### Finding the biaxial strain in its plane at which TiSnSe4 (single layer) has the desired mean nearest-neighbour distance

For TiSnSe4 (single layer), the biaxial strain in its plane is sought at which the mean nearest-neighbour distance equals 2.606 Å to within 0.001 Å. The calculations use PBEsol in GPAW 26.7.0. Runs may be made at 0, +0.8, +1.6 and +3.2 %. No other settings are possible.

A first run is made at +1.6 %. It gives 2.594 Å.

The value obtained is too low. Physically, stretching a crystal usually moves its atoms apart. The search accordingly proceeds to +3.2 %, with a result of 2.605 Å.

The result lies within the tolerance of the target value, so the search is complete after two runs.